# The biaxial strain in the (0001) plane at which Si4GeSn3 (R3m) reaches a target in-plane stress

For Si4GeSn3 (R3m), we search for the biaxial strain in the (0001) plane that brings the in-plane stress to 0.98 GPa. A result within 0.20 GPa counts as a match. The method is PET-MAD-S 1.6, and the program is UPET. Only the following settings are possible for the runs: -1.6, -0.8, +0.8 and +1.6 %.

The first result, at +1.6 %, is 1.81 GPa.

The result was too high, so the setting had to change. From physics, more stretching needs more tensile stress. This points to −0.8 %, which gave −0.97 GPa.

A linear estimate from the last two runs gives about +0.88 %. The closest setting we have is +0.8 %. The run there gives 0.92 GPa.

This is within the tolerance of the target, so the search ends.